Target: a minimum direct gap of 1.404 eV, within 0.100 eV. Candidates: 15 crystals of three elements. Each is calculated in turn with PBE+D3, using CP2K. Relaxation of the structures was done first, with r2SCAN. For all candidates, the mean atomic mass is already available:

```
candidate,structure,mean atomic mass (u)
LiNO3,R3m,14
Ga2CdSe4,I-4,81
CsRbO2,Imm2,63
Cd3SeS2,R3,80
Zn3SeS2,R3,57
Ag3AsS3,C2/c,71
MgZnO2,R-3m,30
GaIn3P4,Cm,67
Zn4Te3Se,I-42m,90
Cs2SnBr6,Fm-3m,96
Li2SO4,P2_1/c,16
SiGeO4,P2_1,27
SrZn2N2,P-3m1,49
LaHO2,P2_1/m,43
SrHBr,P4/nmm,56
```

Guide: among crystals of three elements, earlier results link a higher mean atomic mass with a smaller minimum direct gap in most cases. SrHBr is calculated first and gives 4.127 eV. The result is above the target. A higher mean atomic mass is needed, so Cs2SnBr6 (96 u) comes next and gives 1.398 eV. This matches the target of 1.404 eV, so this crystal is the one sought. The search ends after two runs.